# Finding the biaxial strain in the (0001) plane that gives CrSeS (P3m1) a chosen Fermi velocity

The goal is to find the biaxial strain in the (0001) plane that gives CrSeS (P3m1) a Fermi velocity of 3.05 ×10⁵ m/s, within 0.04 ×10⁵ m/s. Calculations with LDA in SIESTA 5.4.2 are used for this. These calculations start from structures that had already been relaxed with rev-vdW-DF2. The calculations can only be done at -4.5, -3, -1.5 and 0 %.

A first run is made at -4.5 %. It gives 2.46 ×10⁵ m/s. The first result, taken at the outermost setting, was under the target. The search can only move one way from there, so -3 % followed, giving 2.79 ×10⁵ m/s.

I drew a straight line through the last two results. It meets the target at about -1.8 %. The nearest setting is -1.5 %, which gives 3.07 ×10⁵ m/s. The result matches 3.05 ×10⁵ m/s within the tolerance. So the search stops after three runs.